At what biaxial strain in the (001) plane does the volume per atom of Zr4P4C (I4/mmm) reach 23.837 Å³, within 0.020 Å³? We answer this with PBEsol calculations in the unnamed plane-wave code. Runs are limited to -0.75, 0, +0.75 and +1.5 %, and no intermediate settings are available.

We begin at 0 %, which gives 23.576 Å³.

Physically, stretching a crystal usually gives it more volume. As the value so far is too low, the next run was made with +1.5 %, which yields 23.831 Å³.

The result is within the tolerance of the target value, so no further runs are needed.